To find which of 13 crystals of four elements had a formation energy of −2.85 eV/atom (tolerance 0.10 eV/atom), I calculated the formation energy candidate by candidate using MACE 0.3.16 with MACE-MPA-0+D3(BJ). I started from the mean nearest-neighbour distance values that earlier calculations had produced for the candidates:

| candidate | structure | mean nearest-neighbour distance (Å) |
|---|---|---|
| ZrHf2Se5S | P3m1 | 2.64 |
| Bi4AsTe4Cl | C2/m | 3.05 |
| Bi5SbTe2S7 | Cm | 2.79 |
| Rb3TaNb2O9 | Cm | 2.10 |
| Cs2CdS2O6 | R-3m | 1.92 |
| Ga8Te3Se3S2 | P3m1 | 2.47 |
| LaTaSn2O6 | C2/m | 2.10 |
| Ba3Hf2SnO9 | P4/mmm | 2.26 |
| MgCdI2Br2 | Pmm2 | 2.65 |
| Sc2HfSiO7 | Cm | 1.83 |
| ScTa2InO8 | P2 | 1.97 |
| ZrAl2PbO6 | I-42m | 2.01 |
| GePbCO | P3m1 | 2.04 |

Among crystals of four elements, earlier results showed mean nearest-neighbour distance and formation energy mostly rising together: a larger mean nearest-neighbour distance usually meant a higher formation energy. This guided the choice.

1. My first pick was LaTaSn2O6, with a result of −2.52 eV/atom.
2. Too high, so I moved to a smaller mean nearest-neighbour distance and tried ZrAl2PbO6, whose mean nearest-neighbour distance is 2.01 Å. The result was −2.78 eV/atom.

That was within the tolerance of the target, so this crystal was the one I was looking for.